The band gap of SiGe3 (P6_3mc) as a function of thickness of a hydrogen-capped film with (10-10) faces

Calculations with PBEsol, run in VASP 6.6.1, were set up to find the thickness of a hydrogen-capped film with (10-10) faces at which the band gap of SiGe3 (P6_3mc) reached 1.634 eV, give or take 0.050 eV. Only a fixed set of settings was available for the simulations: 3.4, 6.9, 10.3 and 13.7 Å.

The search began at 10.3 Å, which gave 0.704 eV. Since the result fell short and a single run said nothing about the direction, 6.9 Å was tried next. It gave 0.963 eV. Since the last step had not gone far enough, a run at 3.4 Å followed. It gave 1.609 eV. This matched 1.634 eV closely enough, and the search was complete.